# Screening crystals that contain zirconium for a target effective hole mass

Calculations with PBE in GPAW were made, one candidate at a time, to find which of 9 crystals that contain zirconium reached an effective hole mass of 0.71 mₑ, within 0.04 mₑ. These calculations were based on structures that had earlier been relaxed with r2SCAN. Before the search, the band gap of every candidate was available from earlier work, and these values were tabulated as follows.

```
candidate           band gap (eV)
ZrSiO4 (P4/nbm)              3.37
ZrHfTiPb3O9 (P3m1)           2.78
Ba2ZrTiO6 (P4/mmm)           2.27
ZrTiGe2O6 (I4mm)             1.59
SrZrAl2O6 (P4/mmm)           1.76
ZrSi2GeO8 (C2/m)             3.03
CaZrAl2O6 (P4/mmm)           1.79
BaZr2PbO6 (Amm2)             3.44
ZrP2S6 (Fdd2)                2.00
```

The choice was guided by earlier results for crystals that contain zirconium, in which a larger band gap mostly went with a larger effective hole mass.

First, BaZr2PbO6 was calculated, with a result of 1.66 mₑ. The value exceeded the target, and ZrP2S6, whose band gap of 2.00 eV was smaller, was calculated next. It gave 1.50 mₑ. The result was too high. A candidate with a smaller band gap was therefore chosen, ZrTiGe2O6 at 1.59 eV, and it gave 0.68 mₑ. The search therefore ended with this crystal, which came within the tolerance of the target.